## Locating the strain along [0001] under uniaxial stress at which Lu (hcp) attains a prescribed density of states near the Fermi level

Calculations with PBEsol in Elk are used to determine the strain along [0001] under uniaxial stress at which Lu (hcp) attains a density of states near the Fermi level of 1.70 states/eV per atom, to within 0.01 states/eV per atom. The geometries on which these values rest were obtained earlier by relaxation with PBE. At our disposal are runs at the settings -2.25, -1.5, -0.75 and 0 % and at no others, and it is within this set that the answer has to be found.

Starting at 0 %, one obtains 1.73 states/eV per atom. The search began at an end of the available settings, where the result proved too high. With every remaining option on the opposite side, the natural next step was -1.5 %, and it produced 1.67 states/eV per atom. On a linear estimate based on the last two runs the target lies at roughly -0.75 %. Of the settings available, -0.75 % comes closest, and there the result is 1.70 states/eV per atom. That is close enough to 1.70 states/eV per atom, so no further run is needed.